This search seeks the biaxial strain in the (0001) plane for which GaInS2 (P-6m2) has a mean nearest-neighbour distance of 2.49 Å, with a tolerance of 0.01 Å. Each run is a PBE+D3(BJ) calculation performed in GPAW. Calculations are available only at the following settings: 0, +1.5, +3 and +4.5 %.

At 0 %, the initial calculation yields 2.44 Å. So far the value is too low. It is known that stretching a crystal usually moves its atoms apart. The search therefore moves to +3 %, and the result is 2.47 Å. A linear estimate from the two latest runs gives approximately +5.0 %. The nearest available setting is +4.5 %, where the result is 2.49 Å. With 2.49 Å at +4.5 %, the target of 2.49 Å is met. The search required three runs.